**Finding the pressure that gives Al2GaB3N6 (P3m1) a target volume per atom**

We look for the pressure at which Al2GaB3N6 (P3m1) has a volume per atom of 8.12 Å³, within 0.01 Å³, using rev-vdW-DF2 calculations in Quantum ESPRESSO. Calculations are available only at the following settings: 0, 2, 4 and 6 GPa.

We start at 0 GPa and obtain 8.32 Å³. So far the result is too high. It is known that pressure lowers the volume per atom. The search therefore continues with 2 GPa and obtains 8.22 Å³. A straight line through the last two runs reaches the target at about 4.0 GPa. The nearest available setting is 4 GPa, which gives 8.12 Å³. With this value inside the tolerance, no further runs are needed.

All runs from this section are collected in the following table in the order they were carried out.

| pressure (GPa) | volume per atom (Å³) |
|---|---|
| 0 | 8.32 |
| 2 | 8.22 |
| 4 | 8.12 |